A beginner's guide to choosing among crystals of four elements by maximum zone-centre phonon frequency without LO shift

We want to find, among 14 crystals of four elements, a crystal with a maximum zone-centre phonon frequency without LO shift of 429.3 cm⁻¹, allowing 20.0 cm⁻¹ either way. The maximum zone-centre phonon frequency without LO shift is calculated for one candidate after another with PET-MAD-S 1.6 in UPET 0.3.1.

The following table collects the mean nearest-neighbour distance of each candidate from earlier calculations.

```
candidate    structure  mean nearest-neighbour distance (Å)
TiAlWC             R3m                                 2.27
Al3Ga3PN5         P3m1                                 1.96
Ta2Nb2AsP3          Cm                                 2.54
AlGaInSb3         Imm2                                 2.70
Cs2Mg2SbP         P4mm                                 3.07
LuMgCuAs2         P3m1                                 2.58
YSc4InN6          C2/m                                 2.24
Al8Sb3As2P3       P3m1                                 2.47
Hg4Te2SeS         P3m1                                 2.70
CuAgSnSe3           Cm                                 2.47
Al3Ga2InSb6         Cm                                 2.68
AlCuSeS            P-4                                 2.33
BeAg2SnS4          I-4                                 2.27
Cd4Te2SeS           Pm                                 2.65
```

When we look at earlier results for crystals of four elements, a larger mean nearest-neighbour distance tends to go with a lower maximum zone-centre phonon frequency without LO shift. That gives us a sensible way to choose.

1. Our first calculation is for CuAgSnSe3, with a result of 230.1 cm⁻¹.
2. The result is below the target. Following the rule of thumb, we move to a smaller mean nearest-neighbour distance and choose YSc4InN6 (2.24 Å), which gives 617.5 cm⁻¹.
3. A linear estimate from the last two results suggests a mean nearest-neighbour distance of about 2.35 Å. Among the crystals still left, AlCuSeS is nearest, at 2.33 Å. Its result is 427.2 cm⁻¹.

This lies within the tolerance, so the search ends with this crystal.